**Exercise: the share of Cd replaced by Mg that gives Cd6Te5Se (P31m) a chosen formation energy**

Problem: for Cd6Te5Se (P31m), which share of Cd replaced by Mg brings the formation energy to -0.71 eV/atom within 0.02 eV/atom? Each trial is a PET-OMat-S calculation in UPET 0.3.1. We may compute the crystal at 0, 16.7, 50, 83.3 and 100 % and at no other setting.

A first run at 16.7 % yields -0.56 eV/atom. This is too high, and one run cannot show which way to go, so a second run is made at 83.3 %. It gives -0.86 eV/atom. The last two runs, joined by a straight line, meet the target at about 50 %. At 50 %, the nearest setting, the result is -0.70 eV/atom. The result meets the target -0.71 eV/atom within the tolerance, so no further run is needed.